Our target is a Young's modulus of 234.3 GPa, with a tolerance of 9.0 GPa, somewhere among 13 crystals of space group R3m. We calculate the candidates one by one with PBEsol in the unnamed code.

Earlier calculations give the volume per atom of each candidate, listed in the table below.

| candidate | volume per atom (Å³) |
|---|---|
| WGeC2 | 12.390 |
| CsClO3 | 19.508 |
| KClO3 | 16.509 |
| HfTiC | 14.373 |
| HfNbC | 14.835 |
| TiTaC | 13.249 |
| Si3Ge4Pb | 23.485 |
| ScAlSb2O6 | 12.816 |
| Al2SbP | 24.543 |
| Al7Sb2As4P | 24.190 |
| RbClO3 | 17.560 |
| K2BrClO6 | 16.767 |
| WSiC2 | 11.512 |

In earlier results for crystals of space group R3m, the Young's modulus has mostly been lower where the volume per atom is larger, so the volume per atom serves as a guide for picking candidates.

For the first candidate, HfTiC, the calculation gives 206.5 GPa.

The result is below the target. We move to a crystal with a smaller volume per atom, ScAlSb2O6 at 12.816 Å³, and obtain 108.9 GPa.

Against the rule of thumb, ScAlSb2O6 takes us further from the target. Clearly other factors matter besides the volume per atom, so the search continues. Since the value is too low, we pick WSiC2, whose volume per atom is smaller at 11.512 Å³. The calculation gives 295.9 GPa.

From a straight line through the last two points, the target should lie near a volume per atom of 11.942 Å³. Among the remaining candidates, WGeC2 (12.390 Å³) is closest, and it yields 238.5 GPa.

This crystal therefore meets the target of 234.3 GPa, and the search is complete after four runs.